Question: which of 12 crystals that contain chlorine reaches a band gap of 0.9 eV, within 0.2 eV? Candidates are taken one by one and calculated with LDA in VASP. The formation energy of each candidate is known from earlier calculations:

| candidate | formation energy (eV/atom) |
|---|---|
| Cr2Au6BrClO8 (P4mm) | -0.688 |
| Hg2AsCl (R3m) | -0.174 |
| Au2ICl (R-3m) | -0.003 |
| CaMoTe2Cl (I-4m2) | -0.652 |
| BeCl2 (fluorite) | -0.615 |
| KLiPb2Cl6 (P4/mmm) | -1.336 |
| Li3ICl2 (I4/mmm) | -1.791 |
| RbCuPb2Cl6 (P4/mmm) | -0.887 |
| Cs4BrCl3 (Pmmm) | -2.137 |
| BeCl2 (CdI2 type) | -1.425 |
| K4BrCl3 (Pmmm) | -2.056 |
| CsBa2PCl2 (P-6m2) | -1.825 |

In previous results for crystals that contain chlorine, the band gap is mostly smaller when the formation energy is higher. That trend guides which candidate to try.

1. We start with KLiPb2Cl6. Its band gap comes out as 1.4 eV.
2. The result is too high. We move to a crystal with a higher formation energy, RbCuPb2Cl6 (-0.887 eV/atom), which gives 1.0 eV.

This crystal is the one that was looked for, so the search stops here.